Among 11 crystals of four elements I want to find one with a band gap of 3.405 eV, within 0.100 eV. The band gap is computed with SCAN in GPAW 26.7.0 for one candidate after another. For the structures I relied on a prior relaxation with r2SCAN, a separate method from the one behind these numbers. Each candidate comes with a known mean atomic mass, given in this table.

| candidate | mean atomic mass (u) |
|---|---|
| Al2InAsP2 (Imm2) | 50.94 |
| CdPbSeS (P3m1) | 107.66 |
| ZrTi3Si4Ge4 (C2) | 53.14 |
| ScAlBi2O6 (P4/mmm) | 58.59 |
| Cu2ZnSnSe4 (I-42m) | 78.38 |
| Y2SbTe2S (P-3m1) | 97.81 |
| Zn2Al3InO8 (R-3m) | 32.47 |
| GaSiCN (P3m1) | 30.96 |
| TiNbSi2Ge2 (C2) | 57.03 |
| Al4In2As5P (Pm) | 61.93 |
| GaBPN (Pmn2_1) | 31.38 |

Within crystals of four elements, earlier results point to a trend: the mean atomic mass and the band gap mostly move in opposite directions. I choose the next candidate with this in mind.

The first candidate is Al2InAsP2. It gives 1.645 eV.

The result is too low. The next candidate should have a lower mean atomic mass, so I take GaSiCN, with 30.96 u, and obtain 3.354 eV.

That is within the tolerance, so this is the crystal I was looking for.